Candidates from crystals that contain molybdenum with a required bulk modulus

Which of 11 crystals that contain molybdenum has a bulk modulus of 164.9 GPa, within 3.0 GPa? To find out, we calculate the bulk modulus of one candidate after another with PET-MAD-S 1.6 in UPET 0.3.1.

For each candidate, the formation energy is already known from previous calculations. The values are:

```
candidate         formation energy (eV/atom)
HfTiMo2N4 (P2/m)                      -1.114
WMo (CsCl type)                        0.005
MoSiC2 (P-4m2)                         0.317
WMoSi4 (C2/m)                         -0.389
Ti4MoC5 (R-3m)                        -0.857
WMo3N4 (P-6m2)                        -0.478
ZrWMo2N4 (P2/m)                       -0.736
ScHfW2Mo2 (Imm2)                      -0.092
TiWMoC2 (R3m)                         -0.319
TaWMo2N4 (P3m1)                       -0.381
Hf2Mo2C3N (R3m)                       -0.721
```

For crystals that contain molybdenum, previous results indicate that the bulk modulus is mostly lower where the formation energy is higher. This trend is used to choose candidates.

1. Starting with Ti4MoC5, we obtain a bulk modulus of 249.6 GPa.
2. That is above the target, so we choose ScHfW2Mo2, whose formation energy of -0.092 eV/atom is higher. It gives 164.5 GPa.

This is the crystal that was looked for, so the search ends here.